Screening crystals with the Heusler structure for a target Drude plasma energy

The goal is a Drude plasma energy of 6.803 eV, within 0.100 eV. We test 8 crystals with the Heusler structure one by one, using PBE in VASP.

Known values of Fermi velocity from earlier calculations:

| candidate | mean Fermi velocity (×10⁵ m/s) |
|---|---|
| CdAg2Ge | 9.605 |
| MnCo2Ge | 5.080 |
| LiGa2Rh | 7.815 |
| LiAl2Rh | 8.067 |
| LiIn2Rh | 8.790 |
| ZnAg2Ge | 10.004 |
| AlRu2W | 2.467 |
| Co2AgSn | 2.754 |

For crystals with the Heusler structure, Fermi velocity and Drude plasma energy mostly rise together in earlier results. A higher Fermi velocity therefore suggests a higher Drude plasma energy.

We start with AlRu2W. It gives 3.935 eV. Since the value is too low, we try CdAg2Ge. Its Fermi velocity of 9.605 ×10⁵ m/s is higher. The result is 6.433 eV. Below the target, the search moves to a higher Fermi velocity and takes ZnAg2Ge (10.004 ×10⁵ m/s). This gives 6.867 eV. The tolerance is met. The search is complete after three runs.